At which strain along [100] under uniaxial stress does the uniaxial stress of Ba3ZrTi2O9 (Cmmm) reach -2.04 GPa, within 0.40 GPa? To answer this, we ran PET-OMAD-S calculations in UPET. Keep in mind that results exist only at -1.6, -0.8, +0.8 and +1.6 %.

At +0.8 %, the first result is 2.03 GPa.

The value so far is too high. Since more stretching needs more tensile stress, the next setting to try is -0.8 %, which gives -2.11 GPa.

That is within the tolerance, so the search stops here.

An interpolation between the runs puts the exact value of -2.04 GPa at about -0.773 %.